# Search for a target formation energy among crystals of space group R-3m that contain boron

The target was a formation energy of -0.69 eV/atom, within 0.05 eV/atom, and the candidates were 13 crystals of space group R-3m that contain boron. I calculated them one at a time with PBEsol in GPAW.

Earlier calculations had given the mean nearest-neighbour distance for every candidate, listed below.

| candidate | mean nearest-neighbour distance (Å) |
|---|---|
| Mg2HfB6 | 2.006 |
| MoB2 | 1.928 |
| Y2HfB6 | 2.086 |
| Hf2BO | 2.320 |
| GeB4 | 1.856 |
| BeB12C2 | 1.633 |
| SiB4 | 1.841 |
| Hf2BC | 2.331 |
| LuHf2B6 | 2.051 |
| MgB12C2 | 1.672 |
| AlB12C2 | 1.671 |
| MgHf2B6 | 2.026 |
| GaB12C2 | 1.685 |

In earlier results for crystals of space group R-3m that contain boron, the formation energy was mostly lower when the mean nearest-neighbour distance was larger, which I used to pick the next candidate.

The search began with BeB12C2, for which I got -0.03 eV/atom. Too high, so I moved to a larger mean nearest-neighbour distance and tried MoB2, whose mean nearest-neighbour distance is 1.928 Å. The result was -0.49 eV/atom. Joining the last two results with a straight line gave about 2.056 Å for the mean nearest-neighbour distance needed. I picked LuHf2B6 (2.051 Å), the nearest one left, and got -0.98 eV/atom. A linear estimate from the previous two results put the target at a mean nearest-neighbour distance near 1.978 Å. Next was Mg2HfB6, whose mean nearest-neighbour distance of 2.006 Å was the closest left, and it came out at -0.38 eV/atom. From a linear estimate based on the last two results, the target corresponded to a mean nearest-neighbour distance of roughly 2.029 Å. The closest remaining candidate was MgHf2B6, at 2.026 Å, which gave -0.70 eV/atom. The answer was MgHf2B6, at -0.70 eV/atom against a target of -0.69 eV/atom, found after five runs.